## Strain along [110] under uniaxial stress required for a target transverse strain in Ba2ZnWO6 (Fm-3m)

At which strain along [110] under uniaxial stress does the transverse strain of Ba2ZnWO6 (Fm-3m) come to −0.268 %, within 0.070 %? Calculations with WC in SIESTA are used to answer this. Results can be obtained for -2.4, -1.2, +1.2 and +2.4 %, and for no setting in between or beyond.

A first run at −2.4 % yields 0.760 %. The last result is too high. Given that a crystal that is stretched in one direction usually shrinks across it, the search moves to +1.2 %. This setting yields −0.302 %. This meets the target within the tolerance. The search ends after two runs. From interpolation between the calculated points, −0.268 % corresponds to roughly +1.08 %.